## Looking for the pressure that gives AgInTe2 (P-4m2) the wanted density

Task: tune the pressure until AgInTe2 (P-4m2) has a density of 5.92 g/cm³, within 0.01 g/cm³. All runs are PBE in GPAW. The available settings are limited to 0, 0.5, 1 and 1.5 GPa, and the answer must be sought among these.

Run 1 at 0 GPa gives 5.71 g/cm³. 1 GPa is the next setting to try, since the current value is too low and pressure raises the density. It comes out at 5.86 g/cm³. A straight line through the last two runs hits the target at about 1.40 GPa. The nearest available setting is 1.5 GPa, which gives 5.92 g/cm³. This falls within the tolerance of the target, and the search ends after three runs.